Goal: find the share of Co replaced by Pd at which the lattice parameter a of Co4Ag5Sn3 (P3m1) reaches 4.51 Å, within 0.01 Å. Calculated with MACE-MPA-0 in MACE. The available settings are 0, 25, 50, 75 and 100 %. Nothing in between can be run.

Started at 50 %. Result: 4.59 Å.

Too high. Probe at 25 % to find the direction. It gives 4.51 Å.

This is within the tolerance of the target. The search ends.